Which of the films with (001) faces reaches the wanted ionisation energy

Among 11 films with (001) faces, which has an ionisation energy of 7.246 eV, within 0.100 eV? To find out, we calculated the ionisation energy of one candidate at a time with LDA in CP2K. Before these calculations, the structures were relaxed with a different method, PBE.

From earlier calculations, the band gap of each candidate is known. We list these values here.

```
candidate     crystal structure             film  band gap (eV)
Sc2AlN3(001)               Immm           13.9 Å          0.597
KIO4(001)                I4_1/a           13.0 Å          2.554
GaInO3(001)                C2/m           17.9 Å          0.353
NaVO3(001)                 C2/c            5.6 Å          3.050
ZrO2(001)              I4_1/amd           10.8 Å          2.963
Sc4InN5(001)               I4/m            4.5 Å          1.386
Si2Ge(001)                 C2/m  4.5 Å, H-capped          1.740
TiO2(001)                  C2/m           19.0 Å          2.370
Sc5PN4(001)                I4/m            4.8 Å          0.432
MgGeO3(001)                C2/m           17.8 Å          2.116
MgSiO3(001)                C2/m           22.2 Å          2.429
```

Earlier results for films with (001) faces show that those with a larger band gap mostly have a higher ionisation energy. We use this to guide the choice of candidates.

1. For the first candidate, GaInO3(001), the calculation yields an ionisation energy of 6.873 eV.
2. The result falls short of the target, which points to a crystal with a larger band gap. For Sc5PN4(001), with 0.432 eV, the value is 4.595 eV.
3. With Sc5PN4(001), the result went the wrong way, which means the band gap is not all that counts. We nevertheless continue the search. Since the result is too low, we moved to a larger band gap and calculated TiO2(001) (2.370 eV), obtaining 7.283 eV.

With this result, the crystal is identified after three runs.